## Step by step: reaching a chosen volume per atom in SiGe (wurtzite) by changing the isotropic strain

We want to find the isotropic strain at which SiGe (wurtzite) has a volume per atom of 24.42 Å³, allowing 0.10 Å³ either way. Each run is a calculation with r2SCAN in the unnamed code. Runs are available at -2.87, 0, +3.92, +4.3, +4.7 and +5.25 % and at no other settings.

To begin, we try 0 %. The result is 21.30 Å³. A value that is too low can be corrected with some basic physics: a stretched lattice has more volume per atom. So we move to +4.7 %. This gives 24.45 Å³. That is within the tolerance, and no further runs are needed.